**Tuning the mean nearest-neighbour distance of SrSc2PbO6 (P4/mmm) by pressure**

This section describes a search for the pressure that brings the mean nearest-neighbour distance of SrSc2PbO6 (P4/mmm) to 2.2041 Å, with a tolerance of 0.0030 Å. All runs use MACE-MPA-0 in MACE 0.3.16. Runs are possible at the following settings only: 0, 3, 6 and 9 GPa.

At 0 GPa, a value of 2.2304 Å is obtained in the first run. So far the result is too high. It is known that pressure usually brings the atoms closer together. The search is therefore moved to 3 GPa, and 2.2135 Å is obtained. From a linear estimate based on the last two results, the target is expected near 4.7 GPa. The closest setting that can be used is 6 GPa, where 2.1981 Å is obtained. No setting meets the tolerance. The target of 2.2041 Å lies between the results for the neighbouring settings 3 GPa and 6 GPa, but neither result is close enough. The closest is 6 GPa, with 2.1981 Å. A straight line between the two results reaches the target at about 4.8 GPa.